# A target ionisation energy among films with (11-20) faces

For 13 films with (11-20) faces, AM05 calculations in SIESTA determine the ionisation energy one crystal at a time until one matches 5.17 eV within 0.07 eV. The calculations start from structures already relaxed with PBE.

From earlier calculations, the band gap of every candidate is known:

\begin{tabular}{lrrr}
\hline
candidate & crystal structure & film & band gap (eV) \\
\hline
Ga3SbAs2(11-20) & P3m1 & 8.4 Å & 0.97 \\
Ga2InSbAs2(11-20) & P3m1 & 8.6 Å & 0.98 \\
AlH3(11-20) & R-3c & 4.5 Å & 2.76 \\
MgCdSe2(11-20) & P3m1 & 4.3 Å & 2.85 \\
Al5As3P2(11-20) & R3m & 4.0 Å & 2.10 \\
In5AsP4(11-20) & R3m & 4.2 Å & 1.90 \\
Al4SbAs2P(11-20) & R3m & 10.2 Å & 0.47 \\
Al2BiAs(11-20) & P3m1 & 8.6 Å & 1.07 \\
In3As2P(11-20) & P3m1 & 4.3 Å & 1.77 \\
ZnCd2Te3(11-20) & P3m1 & 4.6 Å & 2.31 \\
CsMgCl3(11-20) & P6\_3/mmc & 11.2 Å & 5.03 \\
GaInSb2(11-20) & R3m & 9.1 Å & 0.72 \\
Ga5SbAs4(11-20) & R3m & 4.1 Å & 1.51 \\
\hline
\end{tabular}

Among films with (11-20) faces, a larger band gap mostly goes with a higher ionisation energy, according to earlier results. The search uses this to pick candidates. Ga5SbAs4(11-20) comes first and gives an ionisation energy of 5.03 eV. That is too low, so the next candidate has a larger band gap: In3As2P(11-20), at 1.77 eV. It gives 5.15 eV. After two runs, In3As2P(11-20) reaches 5.15 eV, within the tolerance.